# NiSi (Pnma): setting the density by pressure

The task is to find the pressure at which the density of NiSi (Pnma) reaches 6.21 g/cm³, within 0.02 g/cm³. We answer this with r2SCAN calculations in the unnamed plane-wave code. The available settings are 0, 0.3, 0.7, 1.5, 3, 5, 7.5 and 10 GPa. Nothing in between can be computed.

Starting at 0.3 GPa, we obtain 6.07 g/cm³. It helps to remember that pressure raises the density. Our value is too low, so 5 GPa is the next setting on the right side, and it gives 6.22 g/cm³.

That falls within the tolerance, so the search is finished. For the record, interpolation between runs gives about 4.687 GPa for exactly 6.21 g/cm³.